The task is to find the biaxial strain in the (0001) plane at which the minimum direct gap of SnSeS (P3m1) reaches 1.168 eV, within 0.040 eV. We answer this with LDA calculations in CP2K 2026.2. The workflow can run calculations only at -1.5, -0.75, 0, +0.75 and +1.5 %.

The search begins with a run at 0 %, which gives 0.946 eV. This is below the target, and one run does not show which way to go, so a second run is made at +1.5 %. It gives 0.566 eV. Drawing a straight line through the last two results, we expect the target near -0.88 %. We run the closest available setting, -0.75 %, and get 1.146 eV. Since this is close enough to 1.168 eV, within the tolerance, no further runs are needed. The search took three runs in total.

The table below lists every run described above, in the order in which it was made.

| strain (%) | minimum direct gap (eV) |
|---|---|
| 0 | 0.946 |
| 1.5 | 0.566 |
| -0.75 | 1.146 |